Finding a given formation energy among crystals of space group Pmm2

The target is a formation energy of -1.4126 eV/atom, within 0.0600 eV/atom. The candidates are 12 crystals of space group Pmm2. They are calculated one after the other with r2SCAN+SOC in the unnamed plane-wave code.

The mean atomic mass is known for every candidate. It is given below:

```
candidate  mean atomic mass (u)
TiNbN2                     42.2
ZrNb3N4                    53.2
TaMoCN                     75.7
TaVN2                      65.0
WMoSiGe                    95.1
Nb3MoN4                    53.8
WMoSiC                     80.0
TaWCN                      97.7
AlGa3Sb3P                  79.1
WMoSiN                     80.5
AlGa3Bi3P                 111.8
AlGa3As3P                  61.5
```

Earlier results for crystals of space group Pmm2 show that a higher mean atomic mass mostly goes with a higher formation energy. This guides the choice among these candidates.

The search begins with WMoSiC. The result is 0.0528 eV/atom. Since the result is too high, the next choice is ZrNb3N4, with a lower mean atomic mass of 53.2 u. The calculation gives -1.4347 eV/atom. Its result meets the target of -1.4126 eV/atom. This crystal is the answer.